We seek a crystal with a minimum direct gap of 0.41 eV, within 0.05 eV, among 10 crystals that contain zinc. Each candidate is calculated in turn with PBE+D3, using CP2K 2026.2. The table below lists the volume per atom for each candidate. These values come from earlier calculations.

\begin{tabular}{lrr}
\hline
candidate & structure & volume per atom (Å³) \\
\hline
Zn3CdHg2Te6 & Cm & 31.9 \\
ZnO & P4\_2/mnm & 12.8 \\
ZnTe & P6\_222 & 26.0 \\
ZnGeO3 & R3c & 10.0 \\
ZnCdSe2 & P3m1 & 25.8 \\
Zn5PbS6 & P3m1 & 21.5 \\
MgZnSe2 & Cm & 24.7 \\
ZnSe & zinc blende & 22.9 \\
MgZnSe2 & Cmmm & 25.9 \\
MgZnO2 & R-3m & 9.8 \\
\hline
\end{tabular}

For crystals that contain zinc, the minimum direct gap has mostly decreased as the volume per atom increased in earlier results. The choice of the next candidate follows this pattern.

1. First, ZnSe is examined. Its minimum direct gap is 1.24 eV.
2. This result is too high. A crystal with a larger volume per atom is taken next. This is Zn3CdHg2Te6, with a volume per atom of 31.9 Å³, and it gives 0.24 eV.
3. This result is too low. A crystal with a smaller volume per atom is taken next. This is ZnTe, with a volume per atom of 26.0 Å³, and it gives 0.43 eV.

With this result the sought crystal is found. The search is complete.